The question is at which pressure the Fermi velocity of Mg (hcp) reaches 9.973 ×10⁵ m/s, within 0.005 ×10⁵ m/s. Calculations with r2SCAN in GPAW provide the answer. Calculations are available only at 0, 1.5, 3 and 6 GPa, so the search is confined to these settings.

At 0 GPa, the initial run yields 10.082 ×10⁵ m/s. With the first run placed at one end of the range of settings and its result too high, the remaining candidates all lay on one side, and the following run, at 3 GPa, gave 10.016 ×10⁵ m/s. Drawing a straight line through the last two points suggests a setting of about 5.0 GPa. The calculation at 6 GPa, the nearest possible value, gives 9.975 ×10⁵ m/s. This is close enough to the target of 9.973 ×10⁵ m/s, and the search ended after three runs.